Task: find the pressure at which the volume per atom of Fe (fcc) reaches 9.93 Å³ within 0.03 Å³, using MACE-MPA-0 calculations in MACE 0.3.16. The calculations can be run at 0, 4, 8 and 12 GPa and at no other setting.

The first run, at 12 GPa, gives 9.62 Å³. The value is too low. Since pressure lowers the volume per atom, the next setting is 8 GPa, which gives 9.74 Å³. A linear estimate puts the target at about 1.7 GPa, so 0 GPa is next and gives 10.30 Å³. A straight line through the last two runs reaches the target near 5.3 GPa. The nearest available setting, 4 GPa, gives 9.92 Å³. This lies within the tolerance. Done after four runs.